### On the strain along the line at right angles to a shortest lattice vector under uniaxial stress at which MgCdCl4 (single layer) attains a set electron affinity

At which strain along the line at right angles to a shortest lattice vector under uniaxial stress does the electron affinity of MgCdCl4 (single layer) come to 3.52 eV, within 0.01 eV? Calculations with PBE+D3(BJ), run in VASP, are used to answer this. Relaxation of the structures was done earlier, with PBEsol, a different method. Runs are restricted to the settings -2, -1, 0, +1 and +2 %.

At 0 %, the first result is 3.47 eV. The result falls short of the target. To learn the direction, a second run is made at -1 %. It gives 3.45 eV. A straight line through the last two runs reaches the target at about +2.5 %. The nearest available setting, +2 %, gives 3.52 eV. The target is reached within the tolerance, and the search is stopped.